Screening films with (11-20) faces for a target ionisation energy

We look for a crystal with an ionisation energy of 5.372 eV, within 0.040 eV, among 9 films with (11-20) faces. Each candidate is calculated separately with LDA, using VASP 6.6.1. Structural relaxation was carried out in advance with PBE, and the values were calculated for those structures. Earlier calculations provide the band gap for every candidate. These values are collected in the following table.

| candidate | crystal structure | film | band gap (eV) |
|---|---|---|---|
| ScInCdO4(11-20) | R3m | 8.7 Å | 1.36 |
| Si2Sn(11-20) | P-3m1 | 8.3 Å, H-capped | 1.16 |
| SiPb(11-20) | wurtzite | 4.4 Å | 0.41 |
| GaAs(11-20) | wurtzite | 12.2 Å | 0.84 |
| GeTe(11-20) | R3m | 16.9 Å | 0.63 |
| Si2GeSn(11-20) | P3m1 | 6.2 Å, H-capped | 1.87 |
| CaAl2GaAs(11-20) | P3m1 | 4.2 Å | 0.64 |
| MgZnO2(11-20) | P3m1 | 4.9 Å | 2.13 |
| Al2CS(11-20) | P3m1 | 6.9 Å | 1.45 |

Previous work on films with (11-20) faces indicates that a larger band gap usually accompanies a higher ionisation energy. This relation helps decide which candidate to try next.

The first candidate is Al2CS(11-20), and its ionisation energy comes out as 5.131 eV.

As the result falls short of the target, we turn to a crystal with a larger band gap, namely Si2GeSn(11-20) (1.87 eV), which yields 5.207 eV.

The value is below the target. The next candidate therefore has a larger band gap: MgZnO2(11-20), at 2.13 eV, gives 6.040 eV.

The search for a crystal with a target of 5.372 eV stops here without a result. Judging from the computed values and the guiding rule, such a crystal would need a band gap between 1.87 eV and 2.13 eV, and no candidate left to try lies in that interval. The nearest value came from Si2GeSn(11-20), which reached 5.207 eV.